The minimum direct gap of MgSc2C2 (P-6m2) is to be brought to 0.649 eV, within 0.006 eV. The required biaxial strain in the (0001) plane is found by runs with HSE06, done in VASP 6.6.1. For the structures, an earlier relaxation with PBE was used. The runs are limited to -1, -0.5, 0, +0.5 and +1 %.

The first run is made at 0 %. It gives 0.706 eV.

This result is too high. To find the direction, a second run is needed. At -0.5 %, it gives 0.677 eV.

The target is placed at about -0.98 % by a straight line through the last two runs. The run at -1 %, the nearest setting, gives 0.645 eV.

This is within the tolerance, and the search ends.

A summary of every run is given in the following table, in the order of calculation.

| strain (%) | minimum direct gap (eV) |
|---|---|
| 0 | 0.706 |
| -0.5 | 0.677 |
| -1 | 0.645 |